# Candidate search for a given band gap among crystals of space group Amm2 that contain oxygen

The question is which of 11 crystals of space group Amm2 that contain oxygen reaches a band gap of 3.19 eV within 0.10 eV. Calculations with PBE in Quantum ESPRESSO 7.5 address one candidate at a time.

Earlier calculations give the following values of formation energy for the candidates.

| candidate | formation energy (eV/atom) |
|---|---|
| ZrHf2TiO8 | -3.30 |
| Ba3ZrRuSnO9 | -2.38 |
| Ba2SrZr3O9 | -3.28 |
| SrCaTi2O6 | -3.12 |
| K4BiSbO5 | -1.32 |
| KTaO3 | -2.66 |
| Ba3Ti2SnO9 | -2.78 |
| Ti2Pb2SO5 | -2.06 |
| Ba2CaHf3O9 | -3.32 |
| Ba3ZrNbSnO9 | -2.72 |
| NbWO5 | -2.32 |

Guide for the choice: in earlier results on crystals of space group Amm2 that contain oxygen, those with a higher formation energy mostly had a smaller band gap.

1. The first candidate is KTaO3, with a band gap of 2.29 eV.
2. The value is too low. Ba2SrZr3O9, with a lower formation energy of -3.28 eV/atom, comes next and gives 3.24 eV.

This crystal is the one sought. Search complete.